# A crystal with the wanted Debye temperature among crystals of space group C2/c that contain oxygen

The task here is to pick out, from 14 crystals of space group C2/c that contain oxygen, one with a Debye temperature of 276.6 K to within 20.0 K. The Debye temperature is calculated one crystal after another, using MACE-MPA-0 in MACE.

Known mean atomic mass for all candidates:

```
candidate   mean atomic mass (u)
TaNbH2O6                    37.2
HfSi2O6                     36.7
SiGe2SnO8                   35.0
LuYSi2O7                    39.3
LiZn2O3                     30.9
Li2PbO2                     50.6
Na2LiAgO2                   32.1
CaAg2O2                     57.6
Cu2GeO2                     46.3
Na2Al3AgO6                  27.6
BaCuAgO2                    68.1
FeH2SeO5                    24.1
NaFeSn2O6                   41.2
Ga2Si2O7                    28.0
```

Guide for the choice: in earlier results for crystals of space group C2/c that contain oxygen, those with a higher mean atomic mass mostly have a lower Debye temperature. Ga2Si2O7 goes first and comes out at 590.4 K. That's too high, so next is a crystal with a higher mean atomic mass: Li2PbO2, at 50.6 u. It gives 204.2 K. A straight line through the last two results puts the target at a mean atomic mass of about 46.4 u. Among the remaining candidates, Cu2GeO2 comes nearest, at 46.3 u. It gives 280.9 K. This crystal fits the target of 276.6 K. The search ends here.